**Selecting from point defects in crystals that contain indium for a required change in volume per atom**

This section describes a search over 14 point defects in crystals that contain indium. The target is a change in volume per atom of 1.3 %, with a tolerance of 0.1 %, and each change in volume per atom is computed with GFN1-xTB in tblite 0.8.0, one candidate at a time.

We start from results that are already available. Earlier calculations give the following values of distance to the site's neighbours for the candidates.

```
candidate    crystal structure                                         defect  mean distance to neighbours (Å)
Al5In3P8                    Cm                     Ge-doped, cell of 32 atoms                            2.459
In6SbP5                     Pm                     Hg-doped, cell of 24 atoms                            2.591
Ga2In3As5                I-4m2                                         20% Te                            2.880
In5As2P2N                  R3m                                       12.5% Se                            2.663
In4SbAs3                 P-43m                     Se-doped, cell of 32 atoms                            2.678
Ga3In2As5                  R3m                     Pb-doped, cell of 30 atoms                            2.743
AlGaIn2As4                P3m1                     Zn-doped, cell of 32 atoms                            2.512
InP                zinc blende                     Bi-doped, cell of 32 atoms                            2.701
AlGa2In2P5                  Cm                     Sn-doped, cell of 30 atoms                            2.579
AlGaIn2P4                   Cm  25% Si, −2% biaxial strain in the (001) plane                            2.263
GaInP2                   P-4m2                     Mg-doped, cell of 32 atoms                            2.468
Al3In5AsP7                  Cm                                         10% Pb                            2.694
AlIn6As2P5                 R3m                                       16.7% Si                            2.403
Ga5In2As2P5                R3m                                       16.7% Se                            2.550
```

To choose among the candidates, we relied on a trend seen in earlier results for point defects in crystals that contain indium: a larger distance to the site's neighbours mostly comes with a larger change in volume per atom.

The first candidate is Mg-doped GaInP2, and its change in volume per atom comes out as -0.7 %. To bring the value up, we take Hg-doped In6SbP5, which has a larger distance to the site's neighbours (2.591 Å). This gives -0.6 %. The last result falls short, so we go to Bi-doped InP, where the distance to the site's neighbours is larger (2.701 Å). The calculation gives 1.5 %. A linear estimate from the last two results gives a distance to the site's neighbours of about 2.691 Å. The closest remaining candidate is Al3In5AsP7 with 10% Pb, at 2.694 Å. It gives 1.2 %. This is within the tolerance of the target value, so this crystal is the one we wanted and no further candidates need to be checked.